We look for the pressure that gives ZnS (zinc blende) a minimum direct gap of 2.275 eV, within 0.030 eV. Each run is a PBEsol calculation in FLEUR. Runs were possible at a fixed set of settings only. These were 0, 3, 6, 9 and 12 GPa.

The search begins at 6 GPa, with a result of 2.400 eV.
The result is above the target. We need a second point to learn the direction. At 12 GPa, we get 2.632 eV.
A linear estimate from the last two results points to about 2.8 GPa. We run the closest setting, 3 GPa, and get 2.265 eV.
The value is within the tolerance. No further runs are needed.